**Finding the biaxial strain in the (0001) plane that gives TiMnO3 (R-3) a set maximum atomic spin moment**

We want to find the biaxial strain in the (0001) plane at which the maximum atomic spin moment of TiMnO3 (R-3) reaches 3.82 μB, within 0.01 μB. We answer this with calculations using RPBE in Quantum ESPRESSO 7.5. Before these calculations, the structures had been relaxed with a different method, PBEsol. The runs are limited to -4.5, -3, -1.5 and 0 %.

We start at 0 %. The result is 3.87 μB.
The search started at one end of the range, and the result was too high. That leaves only the settings on one side. I chose -3 % for the next run. The result was 3.78 μB.
Fitting a straight line to the last two runs, we expect the target at about -1.7 %. We run at -1.5 %, as close as we can get. The result is 3.83 μB.
This is within the tolerance of the target, so the search ends.

All the runs described above are listed here in order.

| strain (%) | max. spin moment of an atom (μB) |
|---|---|
| 0 | 3.87 |
| -3 | 3.78 |
| -1.5 | 3.83 |